**Finding the right strain along [0001] under uniaxial stress for a chosen density in Nb2AlC (P6_3/mmc)**

The question here is which strain along [0001] under uniaxial stress brings the density of Nb2AlC (P6_3/mmc) to 6.444 g/cm³, within 0.005 g/cm³. We answer it with PBEsol calculations in the unnamed plane-wave code. Results can be obtained for 0, +1.2, +2.4 and +3.6 % and nothing in between.

A first calculation at 0 % yields 6.516 g/cm³. The value so far is too high. Since stretching a crystal usually lowers its density, the next setting to try is +1.2 %, which gives 6.482 g/cm³. Drawing a straight line through the last two results puts the target near +2.5 %. We take +2.4 %, the closest setting on offer, and get 6.446 g/cm³. This meets the target of 6.444 g/cm³ within the tolerance, so no further runs are needed. In all, the search took three runs.